Picking one of the films that contain oxygen by its electron affinity

Goal: find which of 11 films that contain oxygen has an electron affinity of 1.360 eV, within 0.200 eV. We calculate the electron affinity one candidate at a time with PBEsol in SIESTA 5.4.2. We take structures that were relaxed beforehand with r2SCAN, not with the method of these calculations. Earlier calculations give the band gap for each candidate, listed in the table below.

| candidate | crystal structure | film | band gap (eV) |
|---|---|---|---|
| NaBiO3(11-20) | R-3 | 5.6 Å | 0.94 |
| ZrSiGe2O8(100) | Cmmm | 9.3 Å | 0.97 |
| LuVO4(001) | I4_1/a | 11.0 Å | 2.52 |
| NbCrO4(100) | I-4m2 | 3.9 Å | 0.67 |
| LaLuY2O6(010) | Cm | 3.6 Å | 2.96 |
| ZrSeO(100) | P4/nmm | 7.3 Å | 1.20 |
| CaSO4(100) | Cmcm | 3.5 Å | 5.43 |
| TaAsO(010) | P2_1/c | 5.6 Å | 0.18 |
| Al2CO(11-20) | P-6m2 | 3.5 Å | 2.35 |
| NaNiO2(100) | C2/m | 5.0 Å | 0.21 |
| MgZn4O5(110) | I4/mmm | 8.5 Å | 1.34 |

The choice follows a trend from earlier results: in films that contain oxygen, the band gap and electron affinity mostly move in opposite directions, so a larger band gap points to a smaller electron affinity.

1. First candidate: ZrSiGe2O8(100). Its electron affinity comes out at 5.919 eV.
2. Above target, so a larger band gap is next: CaSO4(100) (5.43 eV) gives 1.493 eV.

That matches 1.360 eV, and the search ends with this crystal after two runs.